# Screening crystals that contain aluminium for a set formation energy

Which of 15 crystals that contain aluminium has a formation energy of -2.3969 eV/atom, within 0.0900 eV/atom? We calculate the formation energy with PBEsol in VASP, one candidate at a time.

Here are the values of volume per atom for the candidates, known from earlier calculations.

```
candidate	volume per atom (Å³)
Al4NiCu3 (Pmmm)	12.6
Li2AlGaO4 (C2/m)	8.5
AlNi3 (Cu3Au type)	10.9
NbAlWC (P-3m1)	13.7
ZrVAl6 (P4/mmm)	15.8
AlFeAs2O6 (R3m)	12.1
Al8CoCu3 (C2)	14.2
Al2GaBAs4 (Cm)	20.4
LaEuAl6Ru4 (P6/mmm)	17.5
Al4In4AsN7 (P3m1)	14.2
ScAlCdO4 (R3m)	12.3
AlCo4W (F-43m)	11.4
Al3SbAs2 (C222_1)	24.9
AlGa2BAs4 (Pm)	20.3
Al3BAsP3 (Pmm2)	18.6
```

When choosing among crystals that contain aluminium, it helps that a larger volume per atom has mostly gone with a higher formation energy in earlier results for such crystals. We let this guide the search. We begin with AlGa2BAs4, which gives -0.1435 eV/atom. Too high. The next candidate should have a smaller volume per atom, so we pick AlNi3, with 10.9 Å³, and get -0.4491 eV/atom. We are too high, which points to a crystal with a smaller volume per atom. With 8.5 Å³, Li2AlGaO4 fits, and it gives -2.4462 eV/atom. This crystal matches the target of -2.3969 eV/atom, so the search ends after three runs.